# Screening crystals of space group Immm by density

Which of 12 crystals of space group Immm has a density of 6.86 g/cm³, within 0.10 g/cm³? We calculated the density one candidate at a time with PBEsol in VASP 6.6.1. The candidates and their known mean atomic mass are as follows.

```
candidate  mean atomic mass (u)
MgZn3F8                   31.04
Ge2PbTe3                 122.54
TaNb2P3                   76.61
Mg2NiO3                   25.88
Mg3Zn2Se5                 59.85
WMoSi2O8                  38.66
Ge2PbSe3                  98.23
LiC                        9.48
Ge2PbS3                   74.77
ZrCo2Si6                  41.96
Sc3NiC4                   30.20
Zr2TaC3                   66.57
```

The choice is guided by earlier results for crystals of space group Immm, in which a higher mean atomic mass mostly came with a higher density.

The search began with Mg3Zn2Se5, with a result of 5.10 g/cm³. As this falls short of the target, we moved to Ge2PbSe3, a crystal with a higher mean atomic mass (98.23 u), which gives 6.84 g/cm³. This is within the tolerance, so the crystal sought has been found after two runs.